This search looks for the biaxial strain in the (001) plane that brings the volume per atom of LaHO2 (P2_1/m) to 12.710 Å³, to within 0.030 Å³, using PET-MAD-S 1.6 in UPET. Runs are available at -4.5, -3, -1.5 and 0 % and at no other settings.

The first run, at 0 %, gives 13.372 Å³. So far the result is too high. Physics offers a guide here: stretching a crystal usually gives it more volume. Following that hint, the next run uses -3 % and yields 12.929 Å³. Fitting a straight line to the last two points puts the target near -4.5 %. At -4.5 %, the nearest setting available, the result is 12.698 Å³. This result is close enough to the target of 12.710 Å³, and the search stops.

Gathered in one place, the runs look like this, listed from first to last.

```
strain (%),volume per atom (Å³)
0,13.372
-3,12.929
-4.5,12.698
```